Here is our question. Which of 14 crystals that contain bromine has an effective hole mass of 0.925 mₑ, within 0.060 mₑ? We calculate the effective hole mass for one candidate at a time, using r2SCAN in VASP 6.6.1. Before we start, let us look at what is known. Earlier calculations provide the minimum direct gap of each candidate. The table lists them.

| candidate | structure | minimum direct gap (eV) |
|---|---|---|
| NaBr | Cmcm | 4.559 |
| RbGeBr3 | cubic perovskite | 0.568 |
| CsPbBr3 | Pnma | 3.394 |
| Cs2ZnBr4 | Pnma | 4.532 |
| Cs2ZrI3Br3 | R3m | 2.352 |
| BiBr3 | P6_3/m | 3.280 |
| CsKBr2 | P-3m1 | 4.863 |
| MgInBr3 | Pnma | 2.640 |
| K5Br2Cl3 | C2/m | 5.274 |
| TlPbBr3 | cubic perovskite | 1.962 |
| KAs4BrO6 | P6/mmm | 3.810 |
| SnBrCl | Cmmm | 2.196 |
| SnPbBr2F2 | P4mm | 2.658 |
| Mg4IBr7 | Cm | 3.667 |

For crystals that contain bromine, a larger minimum direct gap mostly goes with a larger effective hole mass. Earlier results show this. It helps us pick the next candidate.

First we calculate NaBr. The result is 1.400 mₑ. The value lies above the target. The next candidate should have a smaller minimum direct gap. CsPbBr3 has 3.394 eV, and it gives 1.575 mₑ. With CsPbBr3, we got further from the target. The rule of thumb did not work here. Other things besides the minimum direct gap matter. The search goes on. Being too high, this pointed to a crystal with a smaller minimum direct gap. The choice was TlPbBr3, with 1.962 eV, and it gave 0.161 mₑ. A straight line through the last two results puts the target at a minimum direct gap of about 2.736 eV. Of the remaining candidates, SnPbBr2F2 comes nearest (2.658 eV), and it gives 1.231 mₑ. By a straight line through the last two points, the target lies near 2.459 eV in minimum direct gap. Cs2ZrI3Br3 (2.352 eV) is nearest and gives 0.820 mₑ. A linear estimate from the last two results places the target near a minimum direct gap of 2.430 eV. The closest remaining candidate is MgInBr3, at 2.640 eV, giving 0.962 mₑ. The target is reached with MgInBr3. Its calculated value is 0.962 mₑ. We used six runs in total.